We search 13 crystals of four elements for an effective hole mass of 0.38 mₑ, allowing 0.09 mₑ. The effective hole mass of each candidate is computed separately with PBEsol in VASP.

The table lists the band gap for each candidate, taken from earlier calculations.

```
candidate,band gap (eV)
Li2NbSbO6 (Amm2),1.5
Ba3Hf2SnO9 (P-3m1),4.3
Al6Sb2As3P (P31m),1.0
Ba2LaAg5Se6 (C2/m),1.1
CaZrAl2O6 (R32),3.7
Al2Ga5InAs8 (Cm),0.3
TiZnIn2N4 (P-6m2),0.3
Zn5CdSe2S4 (Cm),1.3
Zr2HfPb3O9 (Pm),2.6
Cs2SrV4O12 (P4/mmm),2.6
GaSnBO4 (Pnma),2.9
Li3NbTe3Se (R3m),1.5
Ca3ZrTi2O9 (P4/mmm),1.5
```

Candidates are chosen using a trend seen in earlier results for crystals of four elements. Those with a larger band gap mostly show a larger effective hole mass. The first result, for Ba3Hf2SnO9, is 1.10 mₑ. The result exceeds the target. We move to a smaller band gap and take GaSnBO4 (2.9 eV), which yields 1.80 mₑ. With GaSnBO4, the result moved away from the target despite its band gap. The band gap is therefore not all that counts, and we continue. To bring the value down, the next candidate has a smaller band gap. This is Al6Sb2As3P at 1.0 eV, giving 0.28 mₑ. A straight line through the last two results puts the target at a band gap of about 1.1 eV. Of the remaining candidates, Ba2LaAg5Se6 comes nearest (1.1 eV), and it gives 0.46 mₑ. That meets the target of 0.38 mₑ within the tolerance. The search ends here, after four runs.